## Searching crystals that contain indium for a target band gap

Which of 14 crystals that contain indium has a band gap of 3.69 eV, within 0.10 eV? We calculate the band gap with G0W0@PBE in VASP 6.6.1, one candidate after another. For the structures, we rely on a prior relaxation with PBEsol. For all candidates, the mean atomic mass is known in advance, as the following table shows.

| candidate | structure | mean atomic mass (u) |
|---|---|---|
| Al2Ga3InP6 | Cm | 46.98 |
| Al5InAs4P2 | Pmm2 | 50.95 |
| YScAlInN4 | Pmm2 | 41.46 |
| Ga5InAs3P3 | Cm | 65.09 |
| AlInO3 | Imma | 37.96 |
| ScAlIn2O6 | P-6m2 | 39.76 |
| AlGaInAs3 | P3m1 | 72.72 |
| CsRbLiInCl6 | F-43m | 55.28 |
| GaInTe5 | I-4 | 117.51 |
| AlGa2In3N6 | P31m | 49.58 |
| Al3Ga2InN6 | Cm | 34.94 |
| CsInP2S6 | Imm2 | 50.20 |
| Al3InSb4 | P-43m | 85.35 |
| Al3InSb2As2 | P-4m2 | 73.64 |

Among crystals that contain indium, a higher mean atomic mass mostly goes with a smaller band gap, according to earlier results. The search uses this to pick the next candidate.

1. We begin with Al5InAs4P2, which gives 1.81 eV.
2. This is too low, so we turn to a crystal with a lower mean atomic mass: AlInO3, with 37.96 u, which gives 3.43 eV.
3. Drawing a straight line through the two latest results, we expect the target at a mean atomic mass of about 35.88 u. We take Al3Ga2InN6, at 34.94 u the closest left, and obtain 3.64 eV.

With this value within the tolerance, the search has found its crystal after three runs.